Which of 11 crystals of space group P-6m2 has a linear thermal expansion coefficient at 300 K of 4.24 ×10⁻⁶/K, within 0.50 ×10⁻⁶/K? The linear thermal expansion coefficient at 300 K is calculated for one candidate at a time with PBEsol in VASP. The following table gives the Debye temperature of the candidates, as obtained in earlier calculations.

```
candidate  elastic Debye temperature (K)
NiRu2Mo                            461.1
NbVN2                              873.7
Al3Ag                              359.3
CaScGeH                            343.9
ZrWC2                              559.6
ZrTiN2                             721.1
ZrMoC2                             643.5
NiRh3                              425.1
Ta2NbN3                            656.5
BaLiAs                             255.5
Au2SnBi                            151.4
```

For crystals of space group P-6m2, earlier results indicate that the linear thermal expansion coefficient at 300 K is mostly smaller where the Debye temperature is higher. The search uses this to decide which candidate to try. The first calculation is for NiRh3. Its linear thermal expansion coefficient at 300 K comes out as 8.43 ×10⁻⁶/K. The last result exceeds the target, so ZrWC2 is calculated next, with a higher Debye temperature of 559.6 K. It gives 4.85 ×10⁻⁶/K. The last two results, joined by a straight line, meet the target at a Debye temperature of about 582.5 K. Of the remaining crystals, ZrMoC2 (643.5 K) is closest. It gives 5.06 ×10⁻⁶/K. The value for ZrMoC2 went in the wrong direction, despite what the Debye temperature suggested. The Debye temperature alone does not fix the result, so the search carries on. Since the value is too high, a candidate with a higher Debye temperature is chosen next. This is Ta2NbN3, whose Debye temperature is 656.5 K, and its result is 4.13 ×10⁻⁶/K. That meets the target of 4.24 ×10⁻⁶/K within the tolerance, and the search stops after four runs.